# Tuning the volume per atom of WMoSe2S2 (P-6m2) through the pressure

This page records a search for the pressure that gives WMoSe2S2 (P-6m2) a volume per atom of 16.936 Å³, within 0.060 Å³. All runs were made with PBE+D3(BJ) in VASP 6.6.1. No settings other than 0, 2, 4, 6 and 8 GPa are accessible for the runs.

A first run at 0 GPa gives 18.506 Å³.

Because pressure lowers the volume per atom, a value that is too high indicates on which side the next setting should lie. The setting 4 GPa was taken and yielded 17.440 Å³.

Linear estimation from the last two runs points to about 5.9 GPa, so 6 GPa is used as the nearest setting. This yields 17.064 Å³.

The value moved toward the target without reaching it. Going further, to 8 GPa, gives 16.743 Å³.

Between the neighbouring settings 6 GPa and 8 GPa the target of 16.936 Å³ is crossed, yet neither result falls within the tolerance. The best result, 17.064 Å³, was obtained at 6 GPa. If a straight line is drawn between the two results, 16.936 Å³ is reached at about 6.8 GPa.

All runs described above are listed in the table below, in the order in which they were carried out.

```
pressure (GPa)  volume per atom (Å³)
0                             18.506
4                             17.440
6                             17.064
8                             16.743
```